Which of 10 crystals of two elements has a minimum direct gap of 2.75 eV, within 0.10 eV? The minimum direct gap is calculated for one candidate at a time with PBEsol in the unnamed code.

The formation energies of the candidates come from earlier calculations. They are as follows.

\begin{tabular}{lrr}
\hline
candidate & structure & formation energy (eV/atom) \\
\hline
WS3 & P4/ncc & -0.351 \\
SiO2 & P6\_522 & -2.843 \\
Ag2S & Pn-3m & 0.030 \\
Si3Ge & Cm & 0.009 \\
MgO & R3m & -2.644 \\
Ge3N4 & P6\_3/m & -0.156 \\
Si5Ge3 & P-43m & 0.012 \\
BaS & rock salt & -2.160 \\
TiO2 & Pbcn & -3.122 \\
Nb2O5 & C2/c & -2.707 \\
\hline
\end{tabular}

Earlier results for crystals of two elements show that a higher formation energy mostly goes with a smaller minimum direct gap. This guides the choice of candidates. Starting with SiO2 gives 5.89 eV. Too high. Si3Ge is chosen next for its higher formation energy of 0.009 eV/atom. The result is 0.51 eV. Below the target. The search turns to BaS, whose formation energy is -2.160 eV/atom, a lower value. Its result is 2.13 eV. The result is below the target. The next candidate should have a lower formation energy. Nb2O5, at -2.707 eV/atom, gives 2.74 eV. That is close enough to 2.75 eV. This crystal is the one looked for.